Finding the biaxial strain in the (0001) plane that gives GaAlN2 (P3m1) a target band gap

Target: a band gap of 4.40 eV for GaAlN2 (P3m1), within 0.02 eV. The biaxial strain in the (0001) plane is varied in B3LYP runs with the unnamed code. Relaxation of the structures was done earlier with PBEsol, not with the method used here. Runs are possible only at -3, -1.5, 0, +1.5 and +3 %.

A first run at -1.5 % yields 4.58 eV.

The result is too high. To find the direction, a second run is made at -3 %, which gives 4.60 eV.

Wrong direction. Next is 0 %, on the other side, which gives 4.51 eV.

The linear estimate from the last two runs is about +3.7 %, so the next run is at +3 %, the nearest setting: 4.19 eV.

A straight line through the two latest runs hits the target at about +1.0 %. At +1.5 %, the nearest available setting, the result is 4.41 eV.

The result is within tolerance, which ends the search after five runs.

In order of execution, the runs described above were:

| strain (%) | band gap (eV) |
|---|---|
| -1.5 | 4.58 |
| -3 | 4.60 |
| 0 | 4.51 |
| 3 | 4.19 |
| 1.5 | 4.41 |